Finding the pressure that gives C11F7 (C2/m) a chosen band gap

For C11F7 (C2/m), I searched for the pressure that gives a band gap of 3.90 eV within 0.02 eV, using calculations with DD-r2SCANH in the unnamed code. The atomic positions and cell shapes come from a relaxation that I had done before with HSE06+D3. My calculations are limited to the settings 0, 2, 4 and 8 GPa.

I began with a run at 0 GPa, which gave 4.24 eV. Since I had started at one end of the range and the result was too high, I could only move in one direction. I chose 2 GPa next, and it gave 3.98 eV. Since the change was in the right direction but too small, I continued to 4 GPa and got 3.86 eV. So the search ended here. The settings 2 GPa and 4 GPa are next to each other, and their results bracket 3.90 eV without either being close enough. I report 4 GPa as the closest, with 3.86 eV. Drawing a straight line between the two results, I estimate that the target would be reached at about 3.3 GPa.